I ask at which biaxial strain in the (0001) plane the effective hole mass of MgZnO2 (P3m1) reaches 0.84 mₑ, within 0.01 mₑ, and answer this with PBEsol calculations in VASP 6.6.1. Only the settings -2, -1, 0, +1 and +2 % could be computed, so the answer has to be chosen from among them.

The initial run at 0 % gives a value of 0.87 mₑ. This is too high, and a single run does not show which direction to take, so I run a second calculation at +1 %. It gives 0.89 mₑ. Since the last step went the wrong way, I run at −1 % on the other side and find 0.86 mₑ. A straight line through the last two runs reaches the target at about −2.3 %. The nearest available setting is −2 %, which gives 0.84 mₑ. This is close enough to 0.84 mₑ to meet the tolerance, and I stopped there.